### Finding the strain along [010] under uniaxial stress that gives Ga5InAs2N4 (Cm) a target transverse strain

For Ga5InAs2N4 (Cm) we ask which strain along [010] under uniaxial stress gives a transverse strain of −0.395 % within 0.090 %. The answer comes from a series of MACE-MPA-0 calculations carried out in MACE 0.3.16. Keep in mind that runs are possible only at -3, -1.5, +1.5 and +3 %.

We begin with +3 %, which gives −0.866 %.

So far the result is too low. We know that a crystal that is stretched in one direction usually shrinks across it, and this tells us which side to move to. The next setting is +1.5 %, and it gives −0.437 %.

That is within the tolerance, and the search ends here.